## Finding the share of Pb replaced by Cd at which CsPbF3 (cubic perovskite) reaches a chosen mean nearest-neighbour distance

We want to know the share of Pb replaced by Cd for which the mean nearest-neighbour distance of CsPbF3 (cubic perovskite) comes to 2.6098 Å within 0.0090 Å. Calculations with PBEsol, carried out in VASP, will tell us. Keep in mind that runs are available only at 0, 33.3, 66.7 and 100 %, so the answer has to be one of these values.

The first calculation, at 33.3 %, yields 2.4967 Å.

Because the result is too low and a single run says nothing about the direction, we add a run at 66.7 %. The result is 2.4365 Å.

The direction was wrong, so we move to the other side, to 0 %. The result is 2.6039 Å.

This meets the target of 2.6098 Å within the tolerance, and the search is complete.